Adjusting strain along [010] under uniaxial stress to reach a target density in GaInO3 (Cm)

For GaInO3 (Cm), the question is which strain along [010] under uniaxial stress gives a density of 6.033 g/cm³, with a tolerance of 0.004 g/cm³. The runs use PET-OMat-S in UPET. Calculations are available only at -1.5, -0.75, 0, +0.75 and +1.5 %.

The calculation at 0 %, the first in the series, gives 6.073 g/cm³. The value found up to this point is too high. Stretching a crystal usually lowers its density, so the search moves to +1.5 %, where the result is 6.031 g/cm³. That is close enough to the target of 6.033 g/cm³, and the search stops here.